## Choosing one of the crystals of space group I4/mmm by its formation energy

Among 12 crystals of space group I4/mmm, I searched for the one whose formation energy is −0.84 eV/atom, with a tolerance of 0.05 eV/atom. I calculated the formation energy for each candidate in turn using MACE-MPA-0 in MACE 0.3.16.

From earlier calculations, I already knew the mean nearest-neighbour distance of each candidate. These values are listed here:

\begin{tabular}{lr}
\hline
candidate & mean nearest-neighbour distance (Å) \\
\hline
Co2Ir & 2.53 \\
Pt3W & 2.80 \\
Zr2Cd & 3.15 \\
SrPd2Ge2 & 2.72 \\
YCo2Si2 & 2.43 \\
SrMnPb2 & 3.11 \\
SnPb6Se7 & 3.08 \\
Sr2Cu3I2O4 & 2.34 \\
HfV2Co2 & 2.44 \\
CaNi2As2 & 2.52 \\
CeCu2Si2 & 2.54 \\
Ti2Nb2CN3 & 2.15 \\
\hline
\end{tabular}

Since earlier results for crystals of space group I4/mmm show that a larger mean nearest-neighbour distance mostly means a higher formation energy, I used the mean nearest-neighbour distance to decide where to look next.

1. The search started with CaNi2As2, whose formation energy turned out to be −0.67 eV/atom.
2. To bring the result down, I went to YCo2Si2, which has a smaller mean nearest-neighbour distance (2.43 Å). Its result was −0.83 eV/atom.

I took this crystal as the answer, having made two runs.